## Adjusting biaxial strain in the (110) plane to reach a target strain normal to the plane for BaSnO3 (cubic perovskite)

This section describes a search for the biaxial strain in the (110) plane at which the calculated strain normal to the plane of BaSnO3 (cubic perovskite) equals 0.78 % within 0.10 %. All runs used PBE as implemented in GPAW 26.7.0. Runs are available at -2.4, -1.2, +1.2 and +2.4 % and at no other settings.

At +2.4 %, the calculated value is −1.33 %. Given that a crystal that is stretched in a plane usually gets thinner across it, and that the value found so far is too low, the search continues at +1.2 %. The result there is −0.68 %.

The last two values, joined by a straight line, point to about −1.5 %. Since −1.2 % is the closest available setting, it was used next and gives 0.72 %. This meets the target within the tolerance, and the search is therefore complete.